**Finding the share of In replaced by Ga that gives In2O3 (R-3c) a target band gap**

The aim of this search is to find the share of In replaced by Ga at which the band gap of In2O3 (R-3c) reaches 1.43 eV, within 0.08 eV. Each run is a PBE calculation in Quantum ESPRESSO. The calculations start from structures that were relaxed earlier with PBEsol. Only the settings 0, 25, 50, 75 and 100 % can be computed.

Starting at 75 %, the calculation returns 2.20 eV.

The value so far is too high, but one run gives no direction. A second run at 100 % gives 2.77 eV.

A linear estimate from the last two results places the target near 41 %. The next run is therefore at 50 %, the closest setting available, and it gives 1.78 eV.

From the last two runs, a linear estimate puts the target at about 32 %. The run is made at 25 %, the nearest available setting, and gives 1.42 eV.

With this result inside the tolerance, the workflow stops, having used four runs in total.